## Search among crystals of space group I4/mmm for a crystal with a given density

The aim is to find, among 11 crystals of space group I4/mmm, a crystal whose density is within 0.50 g/cm³ of 7.25 g/cm³. Each candidate is calculated in turn with PBEsol in VASP 6.6.1.

The table gives the known mean atomic mass of each candidate.

<table>
<tr><th>candidate</th><th>mean atomic mass (u)</th></tr>
<tr><td>TiIn2Co5N2</td><td>60.02</td></tr>
<tr><td>TiTa2Nb2N5</td><td>66.56</td></tr>
<tr><td>K2Na2I2O</td><td>56.28</td></tr>
<tr><td>Fe2CoPt5</td><td>143.25</td></tr>
<tr><td>YAl8Cu4</td><td>43.00</td></tr>
<tr><td>Cd3Br4F2</td><td>77.20</td></tr>
<tr><td>LiHfGe</td><td>86.02</td></tr>
<tr><td>YRh2Ge2</td><td>88.00</td></tr>
<tr><td>Rb3CrF6</td><td>42.24</td></tr>
<tr><td>BaFe2As2</td><td>79.77</td></tr>
<tr><td>AgRe4</td><td>170.54</td></tr>
</table>

Earlier results for crystals of space group I4/mmm show that those with a higher mean atomic mass mostly have a higher density, which guides the choice.

The first candidate, AgRe4, gives 18.90 g/cm³.

Since the result is too high, we turn to a lower mean atomic mass and take BaFe2As2 (79.77 u). It gives 6.97 g/cm³.

This result is within tolerance of the target, so this is the crystal sought.